This page records a search for the strain along [0001] under uniaxial stress that brings the volume per atom of Ga2BiP (R3m) to 26.711 Å³ (tolerance 0.020 Å³), using PBE in VASP 6.6.1. Runs are possible at -3, -2, -1 and 0 % and at no other settings.

At 0 % the result is 26.845 Å³. The result so far is too high. Since stretching a crystal usually gives it more volume, I moved to -1 %, which gives 26.703 Å³. That is close enough to 26.711 Å³, so I ended the search here.